## Locating a target minimum direct gap among crystals that contain oxygen

Calculations with HSEsol in the unnamed code, made for one candidate at a time, are to find which of 13 crystals that contain oxygen has a minimum direct gap of 6.654 eV, within 0.100 eV. The crystal structures had been relaxed beforehand with PBEsol.

For all candidates, the mean atomic mass is known beforehand. It is listed below.

| candidate | structure | mean atomic mass (u) |
|---|---|---|
| NaAlO2 | R-3m | 20.5 |
| Li2YInO4 | I-4m2 | 35.2 |
| RuO2 | fluorite | 44.4 |
| Mg3Zn2CdO6 | P31m | 34.3 |
| LaYAl2O6 | P4/mmm | 37.8 |
| BaSnO3 | P6_3/mmc | 60.8 |
| ScZnAlO4 | R3m | 28.8 |
| WSnO5 | Amm2 | 54.6 |
| TiO2 | Pbca | 26.6 |
| BaCaSn2O6 | P4/mmm | 51.1 |
| LiCoO2 | R-3m | 24.5 |
| W3MoO12 | Pmm2 | 52.5 |
| TaBiO4 | P-4m2 | 75.7 |

Among crystals that contain oxygen, a higher mean atomic mass has mostly gone together with a smaller minimum direct gap in earlier results, and the choice of candidates follows this trend.

The first candidate is W3MoO12, whose minimum direct gap comes out as 1.406 eV. The value falls short of the target, so the search moves to a lower mean atomic mass, taking NaAlO2 (20.5 u). Its result is 6.683 eV. It is thus the crystal that was looked for.